To identify, among 10 crystals that contain lead, a crystal with a mean nearest-neighbour distance of 2.1387 Å to within 0.0400 Å, PBEsol calculations in the unnamed plane-wave code are carried out for one candidate after another. The table below gives the mean atomic mass of each candidate, which is known in advance.

```
candidate           mean atomic mass (u)
PbSe (CsCl type)                  143.09
Ti2MnPbO6 (P4/mmm)                 45.39
CoPb2 (I4/mcm)                    157.78
Ba4PbO5 (I4/m)                     83.65
GePbC2 (P3m1)                      75.96
Ge11Pb (P3m1)                      83.84
Ge11Pb3 (R3m)                     101.47
NaLi3PbO4 (P-1)                    35.00
Cu2GePbS4 (I-4)                    66.90
Pb2TeSe (P4/mmm)                  155.24
```

In earlier results for crystals that contain lead, the mean atomic masses and mean nearest-neighbour distances have mostly risen together, a higher mean atomic mass usually meaning a larger mean nearest-neighbour distance. The selection follows this pattern.

The calculation for Pb2TeSe, the first candidate, yields 3.1391 Å. Being too high, the result points towards a lower mean atomic mass. The choice falls on Cu2GePbS4 (66.90 u), which gives 2.3471 Å. A linear estimate places the target at a mean atomic mass of about 43.65 u, and the remaining candidate nearest to it is Ti2MnPbO6, whose mean atomic mass is 45.39 u. Its result is 2.0690 Å. No crystal meeting the target of 2.1387 Å was found. On the basis of the results and of the rule by which candidates were chosen, its mean atomic mass ought to lie between 45.39 u and 66.90 u. None of the untried candidates falls there, and the closest result, that of Ti2MnPbO6, was 2.0690 Å.